### CaZrO3 (cubic perovskite): mean nearest-neighbour distance as controlled by pressure

The question addressed here is what pressure gives CaZrO3 (cubic perovskite) a mean nearest-neighbour distance of 2.218 Å, to within 0.001 Å. Each step is a calculation with rSCAN, carried out in VASP 6.6.1. The available settings are limited to 0, 1.5, 3 and 6 GPa.

At 0 GPa, the starting point, the result is 2.224 Å. The value so far is too high. Since pressure usually brings the atoms closer together, the next run used 3 GPa, which gave 2.212 Å. The last two runs, joined by a straight line, point to about 1.5 GPa. Taking the nearest available setting, 1.5 GPa, gives 2.218 Å. The value is accepted, being within the tolerance, and the search ends.

The table below lists every run described above, in the order in which they were carried out.

| pressure (GPa) | mean nearest-neighbour distance (Å) |
|---|---|
| 0 | 2.224 |
| 3 | 2.212 |
| 1.5 | 2.218 |